The aim is to establish the share of Mo replaced by Ta for which the density of states near the Fermi level of MoN (WC type) lies within 0.02 states/eV per atom of 0.48 states/eV per atom. To this end, runs at several settings were made with r2SCAN in VASP. It should be understood that results can be obtained solely at 0, 33.3, 66.7 and 100 %.

A first calculation at 66.7 % yields 0.33 states/eV per atom. The result lies below the target. To establish which way to move, a second run is made at 0 %, yielding 0.55 states/eV per atom. On a linear estimate from the preceding two runs, the target should be met near 21 %. The next run is at 33.3 %, the nearest setting available, and gives 0.49 states/eV per atom. The deviation from the target is within the tolerance, and the search ends here.

The table below records each run in the sequence in which it was performed.

| share replaced (%) | DOS within 0.4 eV of the Fermi level (states/eV per atom) |
|---|---|
| 66.7 | 0.33 |
| 0 | 0.55 |
| 33.3 | 0.49 |